Picking out one of the crystals of two elements by its density

We have 13 crystals of two elements and want one whose density is 4.8 g/cm³, plus or minus 0.3 g/cm³. One candidate at a time, we calculate it with r2SCAN+D3(BJ) in VASP.

We start with the mean atomic mass, which is known for all of them.

| candidate | mean atomic mass (u) |
|---|---|
| HgTe (zinc blende) | 164.09 |
| BaCu (rock salt) | 100.44 |
| SnSe (Pnma) | 98.84 |
| MgO (zinc blende) | 20.15 |
| BiC (rock salt) | 110.50 |
| PbS (rock salt) | 119.63 |
| CdS (wurtzite) | 72.23 |
| PtSe (zinc blende) | 137.03 |
| Te2Br (antifluorite) | 111.70 |
| CuO (CsCl type) | 39.77 |
| TiO (CsCl type) | 31.93 |
| H4C (P1) | 3.21 |
| CuO (P4/mmm) | 39.77 |

Earlier results for crystals of two elements show that those with a higher mean atomic mass mostly have a higher density. That gives us a way to choose the next candidate.

First we calculate BiC. The result is 11.1 g/cm³. Too high. We go to a lower mean atomic mass and take H4C, whose mean atomic mass is 3.21 u. That gives 0.5 g/cm³. We're under the target, so the next candidate should have a higher mean atomic mass. CdS has 72.23 u, and it comes out at 4.8 g/cm³. Since the result is within the tolerance of the target value, this is the crystal we wanted.